### Screening films with (11-20) faces by ionisation energy

The question was which of 11 films with (11-20) faces has an ionisation energy of 5.33 eV, to within 0.07 eV. I calculated the ionisation energy for one candidate at a time with LDA in GPAW 26.7.0.

For each candidate, the band gap is known from earlier work, and I've listed it below.

| candidate | crystal structure | film | band gap (eV) |
|---|---|---|---|
| Pb3TeSeS(11-20) | P3m1 | 6.4 Å | 0.4 |
| K2ICl(11-20) | R-3m | 9.1 Å | 3.6 |
| MgSnSeS(11-20) | R3m | 7.8 Å | 1.2 |
| Al2BiAs(11-20) | R3m | 4.2 Å | 1.5 |
| NaCNO(11-20) | R3m | 5.2 Å | 4.4 |
| Ba2PCl(11-20) | R-3m | 6.8 Å | 0.4 |
| GeSn2C(11-20) | R3m | 3.9 Å | 0.5 |
| AlGa2Sb3(11-20) | P3m1 | 4.3 Å | 1.1 |
| MgSnO3(11-20) | R-3 | 7.9 Å | 1.4 |
| MgZnO2(11-20) | R-3m | 4.5 Å | 0.3 |
| InAs(11-20) | wurtzite | 8.5 Å | 1.1 |

Among films with (11-20) faces, a larger band gap usually goes with a higher ionisation energy, at least in earlier results. That steered which candidates I picked.

1. First up was K2ICl(11-20), at 5.54 eV.
2. With the result too high, I turned to Al2BiAs(11-20), which has a smaller band gap (1.5 eV), and obtained 5.32 eV.

This crystal fits the target, so no further candidates needed checking.